**Volume per atom of crystals of space group R3m: locating a target value**

Among 10 crystals of space group R3m, we look for one with a volume per atom of 28.3 Å³, to within 0.6 Å³. Candidates are calculated one after another with SevenNet-0 in SevenNet 0.13.0. Known in advance for every candidate: the mean atomic mass.

| candidate | mean atomic mass (u) |
|---|---|
| ZrHfW3Mo | 152.9 |
| ScAgS2 | 54.2 |
| ScGaO3 | 32.5 |
| Al3In5P8 | 56.4 |
| ZnSnBi2 | 150.5 |
| Ga4Sb3As | 89.9 |
| AlGaSbAs | 73.3 |
| MgCd3SiSnO8 | 45.5 |
| Si3Ge2Sn2C3 | 50.3 |
| Al2SbP | 51.7 |

The choice is guided by earlier results for crystals of space group R3m: in these, a higher mean atomic mass mostly comes with a larger volume per atom.

1. Si3Ge2Sn2C3 is calculated first and gives 16.5 Å³.
2. The last result is too low, so the next candidate has a higher mean atomic mass: Ga4Sb3As, with 89.9 u. It gives 28.4 Å³.

The result is within the tolerance, so this is the crystal that was looked for.